# Finding the thickness of a film with (010) faces that gives YAlGe (Cmcm) its target mean nearest-neighbour distance

This memo tracks a search: for YAlGe (Cmcm), what thickness of a film with (010) faces brings the mean nearest-neighbour distance to 2.790 Å within 0.002 Å? Each run uses PBEsol in GPAW 26.7.0. Keep in mind that the calculations can only be done at 5.2, 10.3, 15.5 and 20.6 Å.

At 15.5 Å, the first result is 2.795 Å. Since the result is too high and a single run gives no direction, we add a run at 10.3 Å, which gives 2.807 Å. Since the result moved the wrong way, we go to the other side, at 20.6 Å, and get 2.790 Å. That result is within the tolerance, which wraps up the search after three runs.